Task: find, among 9 selenium-doped crystals that contain tellurium, a crystal whose gap between filled and empty levels is 0.171 eV (tolerance 0.020 eV). Method: PBE+D3(BJ), program: VASP 6.6.1, one candidate per run. For each candidate, the change in volume per atom is already available from previous calculations:

| candidate | crystal structure | defect | change in volume (%) |
|---|---|---|---|
| BiSbTe2S | R3m | Se-doped, cell of 35 atoms | 0.5 |
| Bi2Sb4Te9 | P-1 | Se-doped, cell of 30 atoms | −0.9 |
| Hg3TeS2 | C2 | Se-doped, cell of 24 atoms | 0.7 |
| BiSb3Te5S | R3m | Se-doped, cell of 40 atoms | −0.6 |
| MoTeS | P-3m1 | Se-doped, cell of 24 atoms | −1.1 |
| BiSb2Te3 | P3m1 | Se-doped, cell of 36 atoms | −0.8 |
| WMoTe2S2 | P3m1 | Se-doped, cell of 24 atoms | 1.1 |
| Sb2Te2S | R3m | Se-doped, cell of 35 atoms | 0.6 |
| ZrSiTe | P4/nmm | Se-doped, cell of 48 atoms | −0.8 |

For selenium-doped crystals that contain tellurium, earlier results indicate that the gap between filled and empty levels is mostly larger where the change in volume per atom is larger. The choice of candidates follows this trend.

1. Se-doped MoTeS is calculated first and gives 0.089 eV.
2. Since the value is below the target, we move to a larger change in volume per atom and take Se-doped BiSb2Te3, whose change in volume per atom is −0.8 %. The result is 0.170 eV.

This crystal meets the target 0.171 eV within the tolerance, so it is the one sought. The search ends after two runs.